My aim was to find a crystal among 13 crystals of space group P-6m2 with a density of 6.752 g/cm³, allowing a deviation of 0.200 g/cm³. Each candidate was calculated separately with PBE in the unnamed plane-wave code. Since the mean atomic mass was already available for all candidates, I collected it in this table.

| candidate | mean atomic mass (u) |
|---|---|
| CoRu5 | 94.05 |
| In | 114.82 |
| GaInSe | 87.84 |
| Ni5Cu | 59.50 |
| Mn2RuN3 | 42.16 |
| AlGa2 | 55.48 |
| Si2Se | 45.05 |
| NaInSe | 72.26 |
| CuSn5 | 109.52 |
| LiSi3N2 | 19.87 |
| ZrPd3Ge2 | 92.62 |
| V | 50.94 |
| TiCl2F | 34.44 |

I chose the next candidate based on earlier results for crystals of space group P-6m2, where a higher mean atomic mass usually comes with a higher density.

The search started with LiSi3N2, whose density turned out to be 2.387 g/cm³.

The value was too low. I therefore picked NaInSe, with a higher mean atomic mass of 72.26 u, and got 2.811 g/cm³.

Because the result was too low, I looked for a higher mean atomic mass and chose In at 114.82 u. I got 6.788 g/cm³.

This crystal matches the target of 6.752 g/cm³ within the tolerance, which ended my search.